Searching among films that contain hydrogen for a chosen ionisation energy

Which of these 11 films that contain hydrogen has an ionisation energy of 3.5 eV, within 0.1 eV? To find out, we calculate the ionisation energy candidate by candidate, with PBE in ABINIT.

Before starting, it helps to recall the band gap of the candidates, known from earlier calculations:

| candidate | crystal structure | film | band gap (eV) |
|---|---|---|---|
| AlH3(010) | Pnnm | 7.4 Å | 2.97 |
| SrH2(110) | fluorite | 10.4 Å | 1.46 |
| CaH2(010) | Pnma | 5.4 Å | 3.29 |
| BaHCl(100) | P4/nmm | 8.8 Å | 3.68 |
| KBH4(110) | F-43m | 9.4 Å | 5.30 |
| Li5H2I3(110) | – | 11 Å, H at the surface | 2.71 |
| Li2PdH4(101) | I4/mmm | 11.0 Å | 1.75 |
| KAlHF3(100) | – | 7 Å, H at the surface | 5.58 |
| LiH(110) | rock salt | 14.2 Å | 3.01 |
| Sr3H2F4(111) | – | 10 Å, H at the surface | 4.37 |
| CaHCl(11-20) | P6_3/mmc | 7.7 Å | 3.32 |

For films that contain hydrogen, earlier results suggest a simple trend: the band gap and the ionisation energy tend to rise together, so a larger band gap mostly means a higher ionisation energy. We let this trend guide the search. We start the search with AlH3(010) and obtain 7.0 eV. Since the value is too high, the next candidate should have a smaller band gap. We take Li2PdH4(101), with 1.75 eV, which gives 5.5 eV. That lies above the target, so we look for a smaller band gap. The choice is SrH2(110), whose band gap is 1.46 eV, and the result is 3.3 eV. So the search ends without a match. Taking the results so far together with the rule that guided the search, the crystal we want should have a band gap between 1.46 eV and 1.75 eV, yet none of the candidates we have not tried falls in that range. The closest we came was SrH2(110), at 3.3 eV.